**Picking one of the crystals of four elements by its band gap**

Here is our question. Which of 13 crystals of four elements has a band gap of 3.85 eV, within 0.20 eV? We calculate the band gap for one candidate at a time, using LAK in VASP 6.6.1. The crystal structures were relaxed before these calculations. This was done with another method, PBEsol. The mean atomic mass does not need to be calculated. The table below gives it for every candidate.

| candidate | structure | mean atomic mass (u) |
|---|---|---|
| Al6Co2RhRu3 | Cmmm | 57 |
| Ca3AsPO8 | R3m | 27 |
| YAlInN3 | Amm2 | 45 |
| PdPtSiSn | Pmc2_1 | 112 |
| AlGa3Ag4O8 | R-3m | 50 |
| Ta3CrMo2N6 | P3m1 | 73 |
| BaCaI2F2 | R3m | 78 |
| InCuAgPd | P3m1 | 98 |
| ZrSnPb2O6 | P4/mmm | 72 |
| HgSnAsN | R3m | 102 |
| CaH12I2O6 | P321 | 19 |
| Si2Ge4SnPb | Fmm2 | 84 |
| Al2InSbAs2 | Imm2 | 73 |

The mean atomic mass is a good guide here. For crystals of four elements, earlier results show that a higher mean atomic mass mostly means a smaller band gap. We choose candidates with this in mind.

The first candidate is InCuAgPd. Its band gap comes out as 0.00 eV. This result is too low. So we pick a crystal with a lower mean atomic mass. We choose YAlInN3, whose mean atomic mass is 45 u. It gives 0.63 eV. This falls short of the target. Next we look for a lower mean atomic mass. We take CaH12I2O6, whose mean atomic mass is 19 u. It yields 3.74 eV. So this crystal matches the target of 3.85 eV. We can stop the search now.